At which share of Ta replaced by Nb does the band gap of TaGaO4 (P2/c) come to 3.553 eV, within 0.020 eV? We answer this with calculations using r2SCAN in VASP 6.6.1. The settings available for the runs were 0, 25, 50, 75 and 100 %, and no others.

Our first run is at 50 %, and it comes out at 3.721 eV. That is too high, and one run does not tell us which way to go, so a second run follows at 25 %. It gives 3.833 eV. The last change took us further from the target, so 100 %, on the other side, comes next. It gives 3.567 eV. The result is within the tolerance, so the search is complete after three runs in total.

All of the runs described above are gathered in the table that follows, in the order they were made.

\begin{tabular}{lr}
\hline
share replaced (\%) & band gap (eV) \\
\hline
50 & 3.721 \\
25 & 3.833 \\
100 & 3.567 \\
\hline
\end{tabular}